The aim here is to find at which pressure the Fermi velocity of Al2Pt (antifluorite) comes to 9.610 ×10⁵ m/s, within 0.005 ×10⁵ m/s. I answer this with PBEsol+SOC calculations in FLEUR MaX-R8.1. All calculations start from structures that I relaxed previously with PBEsol. Calculations can be carried out only at the following settings: 0, 1.5, 3 and 4.5 GPa.

I started the search at 0 GPa, which gave 9.536 ×10⁵ m/s. My first run, at an end of the range of settings, fell short of the target. With every remaining setting on one side of it, I continued with 3 GPa and obtained 9.593 ×10⁵ m/s. From a linear estimate through the last two points, the target should lie at roughly 3.9 GPa. I chose 4.5 GPa as the nearest available setting, which gave 9.619 ×10⁵ m/s. No available setting reached the target. The neighbouring settings 3 GPa and 4.5 GPa gave results on either side of 9.610 ×10⁵ m/s, but neither fell within the tolerance. The closer of the two was 4.5 GPa, with 9.619 ×10⁵ m/s, and a linear interpolation between them places the target at about 4.0 GPa.